It is to be determined which of 9 crystals that contain gallium reaches a minimum direct gap of 0.292 eV, with a tolerance of 0.060 eV. The calculations are run one candidate at a time in SIESTA 5.4.2, with WC.

The mean nearest-neighbour distance of each candidate, known from earlier calculations, is listed in the table below.

| candidate | mean nearest-neighbour distance (Å) |
|---|---|
| Ga4AsP3 (Pm) | 2.3784 |
| GaInO3 (P6_3/mmc) | 2.0039 |
| Ga2In2AsP3 (Pmm2) | 2.4436 |
| ScAlGaInO6 (R3) | 1.9708 |
| Y2GaN3 (I4/mmm) | 2.2092 |
| GaCuTe2 (I-42d) | 2.5937 |
| Al2GaIn2P5 (Cm) | 2.4109 |
| Al3GaS6 (R3) | 2.3890 |
| GaN (wurtzite) | 1.9556 |

For crystals that contain gallium, earlier results indicate that the minimum direct gap is mostly smaller when the mean nearest-neighbour distance is larger. This trend was applied when selecting candidates. The first candidate is GaInO3, for which 1.513 eV is obtained. The value lies above the target, and a candidate with a larger mean nearest-neighbour distance is taken: Ga4AsP3 (2.3784 Å), which gives 1.070 eV. Too high a value is found, so the search moves to a larger mean nearest-neighbour distance. For GaCuTe2, with 2.5937 Å, 0.305 eV is obtained. This crystal is therefore the one that was sought, and the search ends after three runs.